### Searching crystals of space group Cm that contain sulfur for a target minimum direct gap

Which of 9 crystals of space group Cm that contain sulfur had a minimum direct gap of 1.85 eV, within 0.03 eV? To find out, we calculated the minimum direct gap of one candidate at a time, using r2SCAN+D3(BJ) in GPAW 26.7.0.

Before starting, we collected the mean nearest-neighbour distance of every candidate from earlier calculations, as shown in the following table.

| candidate | mean nearest-neighbour distance (Å) |
|---|---|
| In2SeS | 2.588 |
| Ga4Se3S | 2.410 |
| Ga4TeSeS2 | 2.428 |
| Hf2SeS3 | 2.558 |
| Mo2SeS3 | 2.418 |
| Sc2Te2S | 2.704 |
| Ga2In2SeS3 | 2.393 |
| Ga4SeS3 | 2.355 |
| Ga2In2Se3S | 2.508 |

Our choice was guided by earlier results for crystals of space group Cm that contain sulfur. In those, a larger mean nearest-neighbour distance had mostly come with a smaller minimum direct gap. The search started with Ga2In2Se3S. The calculation gave 1.12 eV. Since the value was too low, the next candidate needed a smaller mean nearest-neighbour distance. We took Ga4SeS3 (2.355 Å), which gave 1.84 eV. Its result fell within the tolerance of the target, and we ended the search after two runs.